**Finding the thickness of a film with (010) faces at which MgCd2Te2Se (Cm) reaches a target electron affinity**

At which thickness of a film with (010) faces does the electron affinity of MgCd2Te2Se (Cm) come to 3.465 eV, within 0.020 eV? This was determined from HSE06@PBE calculations in GPAW 26.7.0. Each structure had been relaxed with r2SCAN before the present calculations. Only the settings 4.5, 6.7, 9 and 11.2 Å are accessible in the present set of runs.

We started at 4.5 Å, which gives 3.188 eV. 6.7 Å was tried next, because the first run, made at the end of the range of settings, gave a value that was too low and left candidates on one side only. It gave 3.473 eV. No further settings were tried, as this value falls within the tolerance. The search thus required two runs.